Finding which of the 13 crystals of space group R3m has a volume per atom of 25.517 Å³, within 1.000 Å³, meant calculating the candidates one after the other, which I did with r2SCAN in GPAW. I started from the known mean atomic mass of each candidate, listed in the table below.

```
candidate   mean atomic mass (u)
RbGeI3                       108
ZnAlAsS                       50
AlInAsP                       62
CsGeCl3                       62
Ca2TeSe                       72
AgAsO3                        46
CdHgS2                        94
HfTiWC2                       87
Al2PN                         25
AgPO3                         37
HfGe2Sn                      111
Ti2FeCoSb2                    76
Si6GeSn                       45
```

Among crystals of space group R3m, a higher mean atomic mass has mostly gone with a larger volume per atom in earlier results, which helped decide which candidate to try.

My first choice was Ti2FeCoSb2, and its volume per atom turned out to be 17.261 Å³. This was too low, which called for a higher mean atomic mass. I chose RbGeI3 at 108 u, and the result was 43.446 Å³. A linear estimate from the last two results gives a mean atomic mass of roughly 86 u, so I took HfTiWC2, the nearest of those left at 87 u, and got 12.555 Å³. A straight line through the last two results puts the target at a mean atomic mass of about 96 u. Of the crystals left, CdHgS2 comes nearest, at 94 u, and it gave 25.807 Å³. That matches 25.517 Å³, so this crystal is the one the search was after.